I wanted to find, among 14 crystals of space group P3m1 that contain sulfur, one with a density of 7.2 g/cm³ give or take 0.1 g/cm³. Each candidate was calculated in turn with SevenNet-l3i5 in SevenNet 0.13.0.

These are the candidates and their mean atomic mass, which I already had.

```
candidate   mean atomic mass (u)
Hg4SeS3                    122.2
CdHgS2                      94.3
MgCd2Hg3S6                  86.9
Zn3SeS2                     56.5
Cd4SeS3                     78.1
ZnHgS2                      82.5
BeCd5Se3S3                  75.3
MgZn2CdS4                   49.5
Mg6TeS5                     36.1
CaBe2CS                     20.4
ScCuS2                      43.2
MgCd5Se3S3                  76.6
MnCd4S5                     66.5
NiCuSeS                     58.3
```

For crystals of space group P3m1 that contain sulfur, earlier results show that those with a higher mean atomic mass mostly have a higher density, so I used that to guide the choice.

The first run, on Cd4SeS3, gives 4.8 g/cm³.

The value is too low, so Hg4SeS3 is tried next for its higher mean atomic mass of 122.2 u. It gives 7.2 g/cm³.

So Hg4SeS3, at 7.2 g/cm³, meets the target of 7.2 g/cm³ after two runs.